How we set the band gap of Hf2Se3S (P3m1) by changing the biaxial strain in the (0001) plane

We wanted to find the biaxial strain in the (0001) plane at which Hf2Se3S (P3m1) had a band gap of 0.264 eV, give or take 0.030 eV. For that we ran r2SCAN+D3(BJ) in GPAW. Only the settings -3, -2, -1 and 0 % are admissible for the calculations.

At 0 %, the starting point, the calculation gave 0.780 eV.

That first run, at the outermost setting, gave a value that was too high. Nothing lay past it, so we went the other way to -1 %, and the result was 0.618 eV.

Joining the last two results with a straight line pointed to about -3.2 % for the target. The run at -3 %, the nearest available setting, gave 0.266 eV.

That landed within the tolerance, which ended the search.